Which of these 11 crystals that contain oxygen has a density of 4.14 g/cm³, within 0.20 g/cm³? Each candidate is calculated in turn, with PBE+D3 in CP2K 2026.2. The table gives the mean atomic mass, known for all candidates.

```
candidate  structure  mean atomic mass (u)
Bi4PClO4        C2/m                 96.63
HgO             Pnma                108.29
Al2SiO5          P-1                 20.26
NaBiO3           R-3                 55.99
Ca5S4O        I4/mmm                 34.46
LuPO4       I4_1/amd                 44.99
Li2SiPbO4       Pmmm                 39.15
MgSiO3          Imm2                 20.08
Ba2CuHgO4     P4/mmm                 75.35
Si3As2O9      P6_3/m                 27.01
SO3             R-3c                 20.01
```

Earlier data on crystals that contain oxygen help here. Those with a higher mean atomic mass tend to have a higher density. So the mean atomic mass points to the next candidate.

The first candidate is Ba2CuHgO4. Its density comes out at 6.60 g/cm³. The last result is too high. So a crystal with a lower mean atomic mass is next: LuPO4, with 44.99 u. It gives 6.39 g/cm³. Since the result is too high, the next candidate has a lower mean atomic mass. This is SO3, with 20.01 u. Its result: 4.15 g/cm³. This is the crystal that was sought.